The search is among 9 point defects in crystals that contain cobalt. The target is a maximum atomic orbital moment of 0.048 μB, within 0.004 μB. Calculations are made singly, with PBEsol+SOC in VASP. Before these calculations, the structures had been relaxed with r2SCAN. Earlier work provides maximum atomic spin moment for each candidate, as listed in the following table.

| candidate | crystal structure | defect | max. spin moment of an atom (μB) |
|---|---|---|---|
| Co3Si | P6_3/mmc | Ga-doped, cell of 24 atoms | 1.085 |
| CoPdO2 | R-3m | Co-on-Pd antisite, cell of 28 atoms | 1.602 |
| Co3W | P6_3/mmc | Nb-doped, cell of 24 atoms | 0.363 |
| BaCo2Ge2 | I4/mmm | 25% Zn | 0.649 |
| La2MgCoO6 | R-3 | Rh-doped, cell of 40 atoms | 0.691 |
| CoPtO2 | R-3m | 25% Ni | 0.935 |
| CoSi | P2_13 | Au-doped, cell of 32 atoms | 0.106 |
| Co | fcc | Sb-doped, cell of 27 atoms | 1.676 |
| Fe3Co5Pd2 | P3m1 | 16.7% Al | 2.714 |

The choice is guided by earlier results for point defects in crystals that contain cobalt. In these, a larger maximum atomic spin moment mostly went with a larger maximum atomic orbital moment.

1. For Fe3Co5Pd2 with 16.7% Al, taken first, a maximum atomic orbital moment of 0.100 μB is found.
2. Too high a value is found. Next comes Sb-doped Co, whose maximum atomic spin moment is smaller, at 1.676 μB. The result is 0.078 μB.
3. From a straight line through the last two results, about 0.261 μB is expected for the maximum atomic spin moment. Nb-doped Co3W is nearest among those left, with 0.363 μB. It gives 0.014 μB.
4. By a linear estimate, a maximum atomic spin moment of about 1.061 μB is needed. The closest remaining candidate is Ga-doped Co3Si (1.085 μB). The result is 0.048 μB.

With this crystal, the search is complete after four runs.